Target: a uniaxial stress of -1.2 GPa for Si3Ge (Cm), within 0.2 GPa. Calculations with PBE in GPAW search over strain along [001] under uniaxial stress. Available settings for runs: -2, -1, +1 and +2 %, and none in between.

A first calculation at +2 % yields 2.3 GPa.

It is known that more stretching needs more tensile stress. With the current value too high, the next setting is -1 %, giving -1.1 GPa. That is close enough to -1.2 GPa, within tolerance, so no further run is made.